Choosing the biaxial strain in the (001) plane for a set volume per atom in Cd2SeS (P-4m2)

Wanted is the biaxial strain in the (001) plane at which the volume per atom of Cd2SeS (P-4m2) comes to 26.47 Å³, give or take 0.02 Å³. The answer comes from calculations with PBEsol in VASP 6.6.1. Results can be obtained at -0.75, 0, +0.75 and +1.5 % only.

The search begins at +0.75 %, which gives 26.57 Å³.
So far the value is too high. It is known that stretching a crystal usually gives it more volume. This points to 0 % as the next setting. The result is 26.47 Å³.
The result is close enough to the target. No further runs are needed.